At which pressure does the lattice parameter c of ZrMoSiGe (Pmmm) reach 4.5033 Å, within 0.0200 Å? Calculations with PBEsol in VASP are used to answer this question. Calculations are available only at the following settings: 0, 3, 6 and 12 GPa.

An initial run is made at 0 GPa, and it gives 4.6383 Å. It is well established that pressure usually shortens the lattice parameters. As the current result was too high, the setting 3 GPa was the sensible next choice, and it returned 4.5897 Å. A straight line through the last two runs reaches the target at about 8.3 GPa. The nearest available setting is 6 GPa, which gives 4.5460 Å. The last step went the right way but not far enough, so the next run is at 12 GPa, further on. It gives 4.4709 Å. This search finds no suitable setting. The results for the neighbouring settings 6 GPa and 12 GPa enclose 4.5033 Å, though neither comes within the tolerance. The nearer result belongs to 12 GPa, at 4.4709 Å, and a linear interpolation between the pair meets the target at about 9.4 GPa.